### Biaxial strain in the (110) plane as a control on the mean nearest-neighbour distance of GdN (rock salt)

Calculations with PBE in VASP are used to determine the biaxial strain in the (110) plane at which GdN (rock salt) has a mean nearest-neighbour distance of 2.498 Å, to within 0.001 Å. It should be kept in mind that the calculations were restricted to -1, -0.5, 0, +0.5 and +1 %.

A first calculation at 0 % gives a value of 2.492 Å. The current value is too low, and the physics offers a clear guide here: stretching a crystal usually moves its atoms apart. Following this, the search turns to +0.5 %, where the value is 2.495 Å. A linear estimate from the last two results places the target near +1.00 %. We therefore run at +1 %, the closest available setting, and obtain 2.498 Å. With the result now inside the tolerance, the search ends. It required three runs in all.

Taken together, the runs described above are shown in the table that follows, in the order they were completed.

```
strain (%),mean nearest-neighbour distance (Å)
0,2.492
0.5,2.495
1,2.498
```